Films that contain selenium: search by ionisation energy

We search 16 films that contain selenium for one with an ionisation energy of 6.103 eV, within 0.080 eV, and calculate each candidate in turn with HISS in the unnamed plane-wave code. A relaxation with HSE06 provides the crystal structures for these calculations. We start from the band gap of each candidate, which earlier calculations provide. These values appear in the table below.

\begin{tabular}{lrrr}
\hline
candidate & crystal structure & film & band gap (eV) \\
\hline
CdSn4Se5(110) & I4/m & 13.2 Å & 1.065 \\
SrAlGaSe4(100) & P4/nbm & 15.3 Å & 3.394 \\
CdHg2Se2S(100) & Cmc2\_1 & 12.8 Å & 1.858 \\
Pb5Te3Se2(11-20) & R-3m & 8.9 Å & 1.609 \\
ZnSe(11-20) & R3m & 8.0 Å & 3.431 \\
Ba2HfSe4(100) & I4/mmm & 10.2 Å & 2.284 \\
Cd2SeS(110) & I-42d & 6.3 Å & 2.891 \\
Cd3Hg2SeS4(100) & I-4m2 & 8.3 Å & 2.122 \\
Mg2CdSeS2(010) & Cmc2\_1 & 10.7 Å & 3.813 \\
Pb7Se2S5(100) & C2/m & 8.2 Å & 1.884 \\
InHgPSe(11-20) & R3m & 8.4 Å & 1.996 \\
Ag2SeO4(001) & Fddd & 6.3 Å & 4.042 \\
Zn2Cd2SeS3(11-20) & R3m & 4.0 Å & 3.681 \\
Mg2ZnCdSe4(100) & I-42m & 11.8 Å & 1.848 \\
CuBSe2(110) & I-42d & 5.6 Å & 2.294 \\
ZnInAsSe(11-20) & R3m & 8.3 Å & 2.334 \\
\hline
\end{tabular}

The choice of candidates follows earlier results for films that contain selenium, in which those with a larger band gap mostly show a higher ionisation energy.

We start with ZnSe(11-20), which gives 6.750 eV. Since the value is too high, we try Cd2SeS(110), which has a smaller band gap (2.891 eV). It gives 6.607 eV. The result is too high. Next comes CuBSe2(110), whose band gap is smaller at 2.294 eV, and it yields 6.381 eV. From the last two points, a straight line gave about 1.560 eV for the band gap at the target. Pb5Te3Se2(11-20), with 1.609 eV, was nearest among those left and gave 5.219 eV. Fitting a straight line to the last two results gives about 2.130 eV for the band gap. The closest candidate left is Cd3Hg2SeS4(100) (2.122 eV), which yields 6.398 eV. A straight line through the last two results puts the target at a band gap of about 1.994 eV. Of the crystals left, InHgPSe(11-20) comes nearest, with 1.996 eV. It gives 6.108 eV. That makes this crystal the one we want, and we stop here.